The aim here is to find the share of Ni replaced by Pt at which Al5CoNi3Ru (Amm2) has a density of 10.626 g/cm³, give or take 0.200 g/cm³, using calculations with PBE in VASP. The calculations can only be run at a fixed set of settings, however: 0, 33.3, 66.7 and 100 %.

At 66.7 %, the starting point, the result is 9.244 g/cm³. The value falls short of the target. With only one point, the direction is not yet clear, so we try 0 % next, which yields 6.332 g/cm³.

Drawing a straight line through the two most recent results puts the target near 98 %. We run at 100 %, the closest setting on offer, and get 10.576 g/cm³. Close enough to the target of 10.626 g/cm³, that result ends the search.

The table that follows brings together every run mentioned so far, in the order in which it was made.

```
share replaced (%)	density (g/cm³)
66.7	9.244
0	6.332
100	10.576
```